# Tuning of the mean nearest-neighbour distance of GaNiCuPd (F-43m) by pressure

Sought is the pressure at which GaNiCuPd (F-43m) has a mean nearest-neighbour distance of 2.5481 Å, within 0.0020 Å. Calculations with PBE in GPAW are used. The settings available for runs are limited to 0, 2.5, 5 and 10 GPa.

A first run is made at 0 GPa, giving 2.5724 Å. It is known that pressure usually brings the atoms closer together. With the current value too high, 5 GPa was therefore chosen next, and 2.5475 Å was obtained. With 2.5475 Å at 5 GPa, the 2.5481 Å target is reached after two runs. From interpolation between the runs, about 4.88 GPa would give exactly 2.5481 Å.